Which crystal to pick among films with (110) faces that contain palladium for a target density of states near the Fermi level

Among 9 films with (110) faces that contain palladium, the task is to find one with a density of states near the Fermi level of 0.6 states/eV per atom, within 0.1 states/eV per atom. Candidates were run with PBE in GPAW, one by one.

Previous calculations already provide the mean nearest-neighbour distance for all candidates. They are collected in the table.

| candidate | crystal structure | film | mean nearest-neighbour distance (Å) |
|---|---|---|---|
| LiGa2Pd(110) | Heusler | 6.6 Å | 2.652 |
| PdIr(110) | P4/mmm | 7.8 Å | 2.665 |
| MnAlNiPd(110) | P4mm | 4.2 Å | 2.468 |
| ScZnAlPd(110) | F-43m | 6.8 Å | 2.673 |
| Pd(110) | fcc | 12.5 Å | 2.738 |
| NiPdSiGe(110) | Pmm2 | 9.4 Å | 2.385 |
| Ti2Pd(110) | I4/mmm | 11.0 Å | 2.699 |
| MnZnPd2(110) | Pmmm | 9.0 Å | 2.637 |
| LiAgPdGe(110) | – | 9 Å, Pd at the surface | 2.622 |

Within films with (110) faces that contain palladium, the mean nearest-neighbour distance and the density of states near the Fermi level have mostly risen together in earlier results: a larger mean nearest-neighbour distance, a higher density of states near the Fermi level. That helps decide where to look. First in line is Pd(110). Its density of states near the Fermi level is 2.3 states/eV per atom. Since the value is too high, the next candidate should have a smaller mean nearest-neighbour distance. That is MnAlNiPd(110), at 2.468 Å, and it yields 0.6 states/eV per atom. That settles it. This crystal is the one looked for, after two runs in total.